To find where the transverse strain of NiCuHg2 (P4/mmm) equals 0.7 % within 0.1 %, we vary the strain along [001] under uniaxial stress and calculate each setting with PET-MAD-S 1.6 in UPET. We compute this quantity only at -1.6, -0.8, +0.8 and +1.6 %.

A first calculation at +1.6 % gives −0.5 %.

So far the value is too low. The known trend that a crystal that is stretched in one direction usually shrinks across it points toward −0.8 %, and the run there produces 0.7 %. This run satisfies the tolerance and completes the search.